The aim is to find the biaxial strain in the (0001) plane at which WSe2 (P6_3/mmc) has a mean nearest-neighbour distance of 2.524 Å, to within 0.001 Å. Calculations were performed with GFN1-xTB using tblite 0.8.0. Calculations are available only at the following settings: -0.5, 0, +0.5 and +1 %.

The first run, at 0 %, gives 2.520 Å. As stretching a crystal usually moves its atoms apart, and the value obtained so far was too low, the search continued with +0.5 %. The result was 2.523 Å. The result is close enough to 2.524 Å, so no further runs are needed. The search took two runs.